At which share of Al replaced by Ga does the mean nearest-neighbour distance of AlAgSe2 (P-4m2) reach 2.479 Å within 0.001 Å? Determined by calculations with r2SCAN in the unnamed code. Only the settings 0, 33.3, 66.7 and 100 % are available for runs.

First run at 100 % gives 2.488 Å. The first run used the extreme setting, and its value was too high, so only settings on one side remain. Next is 33.3 %, giving 2.474 Å. By a straight line through the last two runs, the target lies at about 57 %. Run at 66.7 %, the nearest available: 2.479 Å. The search is complete after three runs, as this result lies within tolerance.

The runs described above, in order:

| share replaced (%) | mean nearest-neighbour distance (Å) |
|---|---|
| 100 | 2.488 |
| 33.3 | 2.474 |
| 66.7 | 2.479 |